Searching crystals of space group P-6 for a given maximum zone-centre phonon frequency without LO shift

The task is to find a crystal with a maximum zone-centre phonon frequency without LO shift of 405.1 cm⁻¹, within 20.0 cm⁻¹, among 11 crystals of space group P-6. Each candidate is calculated separately with PET-OMat-S in UPET 0.3.1. Earlier calculations give the volume per atom of every candidate. These values are collected in the following table.

| candidate | volume per atom (Å³) |
|---|---|
| TaNb2Cr3C6 | 10.9 |
| Ta2VP3 | 17.1 |
| TiTaN2 | 11.1 |
| Hf3Co3Si2Ge | 14.7 |
| HfCrN2 | 10.7 |
| Ge3Sn3N8 | 14.7 |
| HfNbN2 | 12.2 |
| Zr3Si3N8 | 13.8 |
| Pt6Si2Ge | 15.2 |
| Zr6SiSnB | 19.8 |
| SrHfZn6Ge3 | 18.5 |

Among crystals of space group P-6, a larger volume per atom has in earlier results mostly gone together with a lower maximum zone-centre phonon frequency without LO shift. The search draws on this tendency.

1. A first calculation for HfCrN2 gives a maximum zone-centre phonon frequency without LO shift of 695.8 cm⁻¹.
2. Since the value is too high, the next candidate should have a larger volume per atom. For Hf3Co3Si2Ge (14.7 Å³), the result is 407.5 cm⁻¹.

The result falls within the tolerance around the target. This crystal is therefore the one looked for, found after two runs.